**Selecting a crystal by its Debye temperature from among crystals of space group I-4**

Which of the 13 crystals of space group I-4 reaches a Debye temperature of 103.6 K, within 10.0 K? The candidates are calculated in turn with PBEsol, using the unnamed code. Earlier calculations give the mean nearest-neighbour distance for each candidate, as shown below.

```
candidate   mean nearest-neighbour distance (Å)
Ga4SiGeS2                                  2.39
Ga2CdSe4                                   2.45
AlGaAg2S4                                  2.33
Mg2SiGeP4                                  2.33
LiIn2CuTe4                                 2.64
Zn2GePbP4                                  2.38
Ga5AsP4                                    2.36
MgCd2HgTe4                                 2.80
Ga2CdS4                                    2.32
CaIn2Te4                                   2.84
NaGaSnS4                                   2.37
Li2InBS4                                   2.12
Ag2AsPN4                                   1.84
```

The choice is guided by earlier results for crystals of space group I-4, which show that those with a larger mean nearest-neighbour distance mostly have a lower Debye temperature.

1. Starting with AlGaAg2S4, the Debye temperature is found to be 269.7 K.
2. Since the value lies above the target, MgCd2HgTe4 follows, with its larger mean nearest-neighbour distance of 2.80 Å. It yields 155.7 K.
3. The value is above the target, which points to a larger mean nearest-neighbour distance. Accordingly, CaIn2Te4 (mean nearest-neighbour distance 2.84 Å) is calculated and gives 109.2 K.

The target is met by CaIn2Te4, which gives 109.2 K.